The aim is to find, among 10 crystals of space group P4/mmm that contain tellurium, one with a bulk modulus of 38 GPa, within 4 GPa. We calculate the bulk modulus for one candidate at a time with SevenNet-0 in SevenNet 0.13.0. Earlier calculations give the mean nearest-neighbour distance of each candidate, listed below.

| candidate | mean nearest-neighbour distance (Å) |
|---|---|
| In2TeSe | 3.064 |
| Ga2Pt8Te | 2.758 |
| Zn2TeSe | 2.786 |
| Zr2TeN | 2.672 |
| SnPb3Te4 | 3.244 |
| CaTe3 | 3.171 |
| Hg2TeSe | 2.992 |
| MgZnTe2 | 2.941 |
| Cd2TeSe | 2.978 |
| Pb2TeSe | 3.203 |

Since earlier results for crystals of space group P4/mmm that contain tellurium show a larger mean nearest-neighbour distance mostly going with a lower bulk modulus, the search follows that pattern when choosing candidates.

The first candidate is Hg2TeSe, with a bulk modulus of 53 GPa. Since that is too high, we pick In2TeSe, whose mean nearest-neighbour distance is larger at 3.064 Å. Its result is 43 GPa. That is too high, so next comes a crystal with a larger mean nearest-neighbour distance: CaTe3, at 3.171 Å. It gives 40 GPa. This crystal is the one we were after, and the search ends.